Among 11 crystals of space group Pm, we look for one with a volume per atom of 14.58 Å³, within 0.80 Å³, calculating the volume per atom with PBEsol in VASP for one candidate at a time. We start from the mean atomic mass, known in advance for all candidates:

| candidate | mean atomic mass (u) |
|---|---|
| Si4GeSnN8 | 30 |
| GaIn5Sb3As2P | 99 |
| Mg3HgSeS3 | 56 |
| In2CuAg5 | 104 |
| In4Ag3Sb | 113 |
| HfTi2IrSi4 | 72 |
| ZrNb3CN3 | 53 |
| In4SbAsP2 | 90 |
| Ga3In2B3N8 | 36 |
| CaY2Te3Se | 97 |
| Al4CoNiPt2 | 77 |

In earlier results for crystals of space group Pm, candidates with a higher mean atomic mass mostly also had a larger volume per atom, so we let the mean atomic mass steer the search.

1. We begin with Si4GeSnN8, whose volume per atom comes out at 11.62 Å³.
2. The value lies below the target, so we move to Ga3In2B3N8, whose higher mean atomic mass of 36 u should help. It gives 10.03 Å³.
3. The result for Ga3In2B3N8 moved away from the target, against the rule of thumb, so the mean atomic mass is not all that matters here. We continue the search. To bring the result up, we pick a crystal with a higher mean atomic mass, namely ZrNb3CN3 (53 u), and obtain 10.87 Å³.
4. The result falls short of the target, which points to a higher mean atomic mass. We therefore take HfTi2IrSi4 (72 u) and obtain 14.76 Å³.

The search ends with HfTi2IrSi4, which gives 14.76 Å³ and so meets the target after four runs.